At which strain along [110] under uniaxial stress the density of RuO2 (rutile) reaches 7.05 g/cm³, within 0.01 g/cm³, is determined below by a series of r2SCAN calculations in the unnamed plane-wave code. The available runs are restricted to the settings 0, +0.75, +1.5 and +2.25 %.

At 0 %, the first run yields 7.09 g/cm³. It is known that stretching a crystal usually lowers its density. With the present value too high, the appropriate next setting is +1.5 %, and it gives 7.02 g/cm³. From the last two runs, a linear estimate puts the target at approximately +0.86 %. The next run is therefore at +0.75 %, the nearest setting available, and gives 7.05 g/cm³. With this result the target of 7.05 g/cm³ is met within the tolerance, and the search ends.

Listed in chronological order, the runs were as follows.

| strain (%) | density (g/cm³) |
|---|---|
| 0 | 7.09 |
| 1.5 | 7.02 |
| 0.75 | 7.05 |